### Minimum direct gap of crystals of three elements and selection of a candidate

This search concerns 12 crystals of three elements, of which one with a minimum direct gap within 0.200 eV of 2.909 eV is to be found. Each candidate is evaluated separately in VASP 6.6.1 with mBJ. The crystal structures used here had previously been relaxed with PBEsol.

Known values of the mean atomic mass for all candidates are given in the following table.

| candidate | mean atomic mass (u) |
|---|---|
| ZnHgSe2 (P3m1) | 105.98 |
| Hf5SiN8 (R-3m) | 73.76 |
| Cd2SnO4 (Pbam) | 58.22 |
| AlGa5N6 (Cm) | 38.30 |
| AlGa2As3 (P6_3mc) | 65.20 |
| Si2As2O (Cmc2_1) | 44.40 |
| LiCuS2 (Pnnm) | 33.65 |
| Si4GeC5 (I-4) | 24.50 |
| Li2TiF6 (P4_2/mnm) | 19.53 |
| Zn2SeS (R3m) | 60.45 |
| SrGa2O4 (Cc) | 41.58 |
| SbAsO4 (I4_1/a) | 43.45 |

Among crystals of three elements, a higher mean atomic mass has mostly been found together with a smaller minimum direct gap in earlier results, and the search is guided accordingly.

Si2As2O was calculated first and yielded 1.811 eV. As the last result is too low, Si4GeC5, with a lower mean atomic mass (24.50 u), was calculated next and gave 2.993 eV. The target of 2.909 eV is thereby met within the tolerance, and this crystal is identified as the one sought.